Identifying a crystal with a required mean nearest-neighbour distance among crystals that contain sodium

This section describes a search among 11 crystals that contain sodium for a mean nearest-neighbour distance of 2.63 Å (tolerance 0.02 Å). Candidates were calculated sequentially with r2SCAN+D3(BJ) in VASP 6.6.1. Known values of mean atomic mass for the candidates are collected in the table below.

```
candidate      structure  mean atomic mass (u)
NaBi2        cubic Laves                146.98
Na4BrCl3           Pm-3m                 34.78
NaGe2          CdI2 type                 56.08
Na2La2SbCl5       I4/mmm                 62.28
Na2CdCl2F2        P4/mmm                 38.18
NaGaTeSe             R3m                 74.82
Na4Ga4Se7S          P3m1                 59.73
Na2La2BiCl5       I4/mmm                 71.00
Na2La2AsCl5       I4/mmm                 57.60
NaGaS2             P-6m2                 39.21
NaGaSeS              R3m                 50.94
```

Previous results for crystals that contain sodium show a general tendency for the mean nearest-neighbour distance to be larger when the mean atomic mass is higher, and candidates were chosen with this in mind.

Starting with NaGe2, the calculated mean nearest-neighbour distance is 2.67 Å. This is too high, so a crystal with a lower mean atomic mass was chosen next: NaGaSeS, with a mean atomic mass of 50.94 u. It gives 2.62 Å. This is the crystal sought, identified after two runs.